Which biaxial strain in the (111) plane puts the density of ZnO (zinc blende) at 5.453 g/cm³, within 0.010 g/cm³? Calculations with PET-OMat-S in UPET 0.3.1 settle it. Runs are only available at 0, +1, +2 and +3 %.

I started at +2 % and got 5.320 g/cm³. Stretching a crystal usually lowers its density. With the current value too low, that points to +1 %, and the run there gives 5.385 g/cm³. The last two runs, joined by a straight line, put the target near 0.0 %. The closest available, 0 %, gives 5.450 g/cm³. That is close enough, so the search stops after three runs.